Search among crystals that contain zinc for a target minimum direct gap

Which of 15 crystals that contain zinc has a minimum direct gap of 4.04 eV, within 0.20 eV? The minimum direct gap is calculated with DD-RSH-CAM in VASP, one candidate at a time. The crystal structures had been relaxed with r2SCAN before these calculations. For every candidate, the mean atomic mass is known in advance:

```
candidate	mean atomic mass (u)
ZnSiAs2 (I-42d)	60.83
RbZnF3 (cubic perovskite)	41.57
ZnS (wurtzite)	48.72
MgZn3S4 (P-43m)	43.59
ZnBeS2 (R3m)	34.63
MgZnSe2 (P-4m2)	61.91
ZnTlF3 (cubic perovskite)	65.35
Zn3CdS4 (P-43m)	54.60
Mg3ZnTe4 (P-43m)	81.09
MgZnSe2 (R3m)	61.91
ZnTe (wurtzite)	96.49
Zn3HgSeS3 (P3m1)	71.49
HfZnN2 (I4_1/amd)	67.97
Mg3ZnSe4 (P-43m)	56.77
Cu2ZnSnS4 (P-42c)	54.93
```

Earlier results for crystals that contain zinc show that those with a higher mean atomic mass mostly have a smaller minimum direct gap, and this guides the choice.

Starting with Cu2ZnSnS4, the minimum direct gap comes out as 1.68 eV. MgZn3S4 follows, as its mean atomic mass of 43.59 u is lower and the last result was too low. The result is 4.31 eV. ZnS follows, as its mean atomic mass of 48.72 u is higher and the last result was too high. The result is 4.15 eV. That value lies within the tolerance, and the search among crystals ends here after three runs.